This section searches 11 crystals of two elements for one with a band gap of 2.5 eV within 0.2 eV. Each candidate's band gap is calculated in turn with MGGAC, using VASP. Each structure had already been relaxed with r2SCAN, and these calculations were performed on the resulting geometries.

The mean atomic mass is already known for every candidate and is listed below.

```
candidate             mean atomic mass (u)
BN (zinc blende)                     12.41
Cr3Sn (P6_3/mmc)                     68.67
TaC (rock salt)                      96.48
Al2Co (antifluorite)                 37.63
GaAs (zinc blende)                   72.32
CaC2 (P4_2/mnm)                      21.37
Mg2Ge (antifluorite)                 40.41
SnPb (I-4m2)                        162.95
AlN (wurtzite)                       20.49
AlP (zinc blende)                    28.98
Ta3Pt4 (I4/mmm)                     189.02
```

Previous results show a tendency, within crystals of two elements, for a higher mean atomic mass to go with a smaller band gap. This informs the order in which candidates are examined.

AlN is taken first, and its band gap is 5.5 eV. The result lies above the target. The next choice, TaC, has a higher mean atomic mass of 96.48 u and gives 0.0 eV. A straight line through the two most recent results gives an estimated mean atomic mass of 61.94 u for the target. Cr3Sn, whose mean atomic mass of 68.67 u is the nearest available, gives 0.0 eV. The result lies below the target. The next choice, CaC2, has a lower mean atomic mass of 21.37 u and gives 2.6 eV. This crystal is therefore the one being looked for.